## Mean nearest-neighbour distance across crystals that contain tantalum: a targeted search

This experiment searches 15 crystals that contain tantalum for a mean nearest-neighbour distance of 1.9695 Å, with a tolerance of 0.0300 Å. The mean nearest-neighbour distance of each candidate is obtained separately with PET-MAD-S 1.6 in UPET.

For each candidate the mean atomic mass is known in advance. The table gives these values.

```
candidate    structure  mean atomic mass (u)
Sr2ScTaO6       P4/mmm                  49.7
TaSi2           P6_222                  79.0
LuTaO4            P2/c                  70.0
TaW7              P2/m                 183.5
TaNb3N4           Imm2                  64.5
TiTa           WC type                 114.4
TaRh3       Cu3Au type                 122.4
LiTaO3          P2_1/c                  47.2
LiTaNbAgO6          R3                  48.5
TaVC2              P-6                  64.0
ZrTa2C3         I4/mmm                  81.5
ZrTiTaN3         P-3m1                  60.3
TaNb6P7          P-6m2                  68.2
NaTaO3             R3c                  50.4
TaNbN             P31m                  96.0
```

For crystals that contain tantalum, previous results show that the mean nearest-neighbour distance is mostly larger where the mean atomic mass is higher. The next candidate is chosen with this in mind.

The search starts with TaSi2, which gives 2.5651 Å. This is too high, so a crystal with a lower mean atomic mass is taken next: LiTaO3, with 47.2 u. It gives 1.9091 Å. A straight line through the last two results puts the target at a mean atomic mass of about 50.1 u. Of the remaining candidates, NaTaO3 (50.4 u) comes nearest, and it gives 2.0327 Å. Too high. Moving to a lower mean atomic mass, the search takes LiTaNbAgO6, whose mean atomic mass is 48.5 u, and obtains 1.9744 Å. This crystal is therefore the one sought, and no further candidates are examined.